Matching a required density within a set of crystals of space group C2/m

The objective was a density of 7.190 g/cm³, within 0.400 g/cm³, from one of 12 crystals of space group C2/m. Candidates were calculated one after another in the unnamed plane-wave code with PBE. The mean atomic mass was known for each candidate in advance:

<table>
<tr><th>candidate</th><th>mean atomic mass (u)</th></tr>
<tr><td>NbO2</td><td>41.6</td></tr>
<tr><td>BaSrPd4Bi4</td><td>148.7</td></tr>
<tr><td>IrRu2</td><td>131.5</td></tr>
<tr><td>Cr3S4</td><td>40.6</td></tr>
<tr><td>K2MgMnF6</td><td>27.1</td></tr>
<tr><td>GdGa3O6</td><td>46.2</td></tr>
<tr><td>W2Mo5</td><td>121.1</td></tr>
<tr><td>Ti5SnP6</td><td>45.3</td></tr>
<tr><td>YAl5N6</td><td>25.7</td></tr>
<tr><td>Ta4NbC5</td><td>87.7</td></tr>
<tr><td>Cu3Au5Sn8</td><td>132.8</td></tr>
<tr><td>AlGaO3</td><td>28.9</td></tr>
</table>

The candidates were ordered using a trend found in earlier results for crystals of space group C2/m: those with a higher mean atomic mass mostly had a higher density.

The first candidate was Ta4NbC5, with a density of 12.971 g/cm³.

To bring the value down, a lower mean atomic mass was needed. YAl5N6, at 25.7 u, was calculated and returned 4.448 g/cm³.

Drawing a straight line through the last two points gave a mean atomic mass of about 45.6 u. Ti5SnP6, with 45.3 u, was nearest among those left and yielded 4.527 g/cm³.

Too low. The next candidate, GdGa3O6, had a higher mean atomic mass (46.2 u) and gave 5.918 g/cm³.

The search was closed after four runs with no crystal found. The guiding rule and the results placed the required mean atomic mass between 46.2 u and 87.7 u. No remaining candidate had a mean atomic mass in that interval. The nearest value recorded was 5.918 g/cm³, for GdGa3O6.